To find the pressure that brings the lattice parameter c of HgF (I4/mmm) to 11.0409 Å, within a tolerance of 0.0020 Å, a sequence of PET-OMat-S+D3(BJ) calculations was run with UPET 0.3.1. It should be kept in mind that the available settings are limited to 0, 0.5, 1 and 1.5 GPa.

The first run, at 0 GPa, gives 11.0036 Å. A value that is too low at the very end of the range leaves only the settings on one side to be tried, and the search accordingly moved to 1 GPa, where the result was 11.0292 Å. A linear estimate based on the two latest runs gives roughly 1.46 GPa, and the calculation at the closest available setting, 1.5 GPa, returns 11.0418 Å. This value is within the tolerance of the target, so no further runs were needed, and the search was complete after three runs.